The pressure at which the lattice parameter c of AlB5N6 (R3) equals 13.092 Å, to within 0.005 Å, is found by calculations in tblite 0.8.0 with GFN1-xTB. The set of settings for which results can be obtained is limited to 0, 2, 4 and 6 GPa.

The search begins at 2 GPa, where the value is 13.103 Å. With the value too high, the next setting is chosen on the side indicated by physics: pressure usually shortens the lattice parameters. This gives 4 GPa, with the result 13.076 Å. Result: no setting is within the tolerance. The target 13.092 Å is bracketed by the neighbours 2 GPa and 4 GPa, but both miss it. Closest: 2 GPa, with 13.103 Å. Linear estimate for the target: about 2.8 GPa.